## The share of Al replaced by Pb at which Al4AsP3 (Amm2) reaches a target lattice parameter b

The lattice parameter b of Al4AsP3 (Amm2) is calculated at several values of share of Al replaced by Pb with PBE+D3 in CP2K, until it reaches 7.924 Å to within 0.008 Å. The settings open to calculation are limited to 0, 6.25, 12.5 and 25 %.

Starting at 0 %, the result is 7.829 Å. A value below the target from the first run, taken at an end of the range, leaves only one direction open. Next in that direction is 12.5 %, with a result of 7.949 Å. Between 0 % and 12.5 % the value must pass the target. At 6.25 %, in between, the result is 7.908 Å. The search stops here with no setting inside the tolerance. Between the neighbouring settings 6.25 % and 12.5 % the result passes 7.924 Å, and a straight line through the two results reaches it at roughly 8.7 %. The closest actual result is that of 6.25 %, 7.908 Å.